## Adjusting the biaxial strain in the (110) plane to set the volume per atom of Mg2CdHg2Te5 (I-4m2)

At which biaxial strain in the (110) plane does the volume per atom of Mg2CdHg2Te5 (I-4m2) reach 35.063 Å³, within 0.070 Å³? We answer this with a series of PET-MAD-S 1.6 calculations in UPET. Because the runs could be performed only at -3, -1.5, 0, +1.5 and +3 %, the search for the wanted value is restricted to these settings.

Starting at 0 %, the calculation returns 34.735 Å³.

The value so far was too low. Because stretching a crystal usually gives it more volume, the next run used +1.5 %, which gave 35.029 Å³. The value is therefore acceptable, and the search concludes after two runs in total.